The question is which of 12 films that contain zinc has a band gap of 1.3 eV, to within 0.1 eV. Candidates are calculated one after the other with PBEsol in the unnamed plane-wave code. For each candidate, earlier calculations provide the mean nearest-neighbour distance. They are summarised below.

| candidate | crystal structure | film | mean nearest-neighbour distance (Å) |
|---|---|---|---|
| Zn4TeSe2S(100) | I-42m | 14.2 Å | 2.36 |
| ZnSe(11-20) | R3m | 6.0 Å | 2.38 |
| NaScZn4N4(100) | P2/m | 11.5 Å | 2.04 |
| Sr3Zn3Au11Pt4(100) | – | 11 Å, Pt at the surface | 2.71 |
| ZnInAsSe(11-20) | R3m | 16.7 Å | 2.47 |
| LaZnPO(100) | P4/nmm | 8.0 Å | 2.31 |
| Zn2NiPt(110) | Pmmm | 10.7 Å | 2.51 |
| ZnCd2Hg3Te3S3(010) | Cm | 6.5 Å | 2.50 |
| ZnMoO4(110) | P2/c | 10.8 Å | 1.82 |
| Zn2Al7(10-10) | P-31m | 4.2 Å | 2.78 |
| SrZnAu5(100) | I-4m2 | 10.7 Å | 2.77 |
| ZnAlNO(100) | Pca2_1 | 8.2 Å | 1.82 |

Among films that contain zinc, a larger mean nearest-neighbour distance mostly goes with a smaller value of the band gap, according to earlier results. The search uses this relation.

First, ZnInAsSe(11-20) is examined. Its band gap is 0.8 eV. Since the result is too low, a candidate with a smaller mean nearest-neighbour distance is chosen. LaZnPO(100) has a mean nearest-neighbour distance of 2.31 Å and gives 1.2 eV. It meets the target of 1.3 eV within the tolerance. The search ends after two runs.